Which of 14 calcium-doped crystals that contain oxygen has a change in volume per atom of 1.8 %, within 0.1 %? The change in volume per atom is calculated with PBEsol in VASP, one candidate at a time.

Below is the distance to the site's neighbours of each candidate, taken from earlier calculations.

```
candidate  crystal structure                      defect  mean distance to neighbours (Å)
NaIO4                 I4_1/a  Ca-doped, cell of 24 atoms                           2.4622
Sr2TiReO6              Fm-3m  Ca-doped, cell of 40 atoms                           2.7522
Sr3AlO4F              I4/mcm  Ca-doped, cell of 36 atoms                           2.7952
ZnO                 wurtzite  Ca-doped, cell of 36 atoms                           2.1879
LiNbO2              P6_3/mmc  Ca-doped, cell of 32 atoms                           2.2187
ScAl3O6                   R3  Ca-doped, cell of 40 atoms                           2.2694
Mg3B2O6                 Pnnm  Ca-doped, cell of 44 atoms                           2.2672
MgO                rock salt  Ca-doped, cell of 54 atoms                           2.2204
Y2TaNbO8                  C2  Ca-doped, cell of 24 atoms                           2.4046
KNbO3                    R3m  Ca-doped, cell of 35 atoms                           2.7595
LaNbO4                  C2/c  Ca-doped, cell of 24 atoms                           2.4635
Sc2AlGaO6                 R3  Ca-doped, cell of 40 atoms                           2.3022
BaTiO3                  P4mm  Ca-doped, cell of 40 atoms                           2.7919
Sr2ZrTiO6               I4/m  Ca-doped, cell of 40 atoms                           2.8059
```

Earlier results for calcium-doped crystals that contain oxygen show that those with a larger distance to the site's neighbours mostly have a smaller change in volume per atom. This trend guided the choice of candidates.

The first candidate is Ca-doped ZnO, with a change in volume per atom of 2.1 %. Since the value is above the target, Ca-doped LiNbO2 is chosen for its larger distance to the site's neighbours of 2.2187 Å. Its result is 3.7 %. Against expectation, Ca-doped LiNbO2 gives a value further from the target. The distance to the site's neighbours is not the whole story, and further candidates follow. Since the value is above the target, Ca-doped LaNbO4 is chosen for its larger distance to the site's neighbours of 2.4635 Å. Its result is -1.5 %. By a straight line through the two latest results, the target lies near a distance to the site's neighbours of 2.3081 Å. The nearest remaining candidate is Ca-doped Sc2AlGaO6, with 2.3022 Å, which gives 0.8 %. A straight line through the last two points suggests a distance to the site's neighbours of about 2.2321 Å, so Ca-doped MgO, with 2.2204 Å, is next. It gives 1.9 %. This crystal meets the target of 1.8 %, so the search stops here.